Biaxial strain in the (001) plane as a handle on the Fermi velocity of TiCoAuMo (P4mm)

The question is at which biaxial strain in the (001) plane the Fermi velocity of TiCoAuMo (P4mm) reaches 2.644 ×10⁵ m/s, within 0.010 ×10⁵ m/s. I answered it with PBE calculations in CP2K 2026.2. Only -1.6, 0, +0.8 and +1.6 % are available as settings for the runs, so intermediate values can't be checked directly.

I started at +1.6 % and got 2.536 ×10⁵ m/s.

That first value was too low, and because it came from the setting at the edge of the range, there's just one direction left to try. +0.8 % came next and gave 2.600 ×10⁵ m/s.

A straight line through the last two runs hits the target at about +0.25 %. The nearest setting available is 0 %, which gives 2.674 ×10⁵ m/s.

That's where the search stops, with no setting inside the tolerance. The target, 2.644 ×10⁵ m/s, lies between what 0 % and +0.8 % give, and those two are neighbours. 0 % is the closer of the pair at 2.674 ×10⁵ m/s, and linear interpolation puts the crossing near +0.32 %.

All of the runs mentioned so far are collected here, oldest first:

```
strain (%)  mean Fermi velocity (×10⁵ m/s)
1.6                                  2.536
0.8                                  2.600
0                                    2.674
```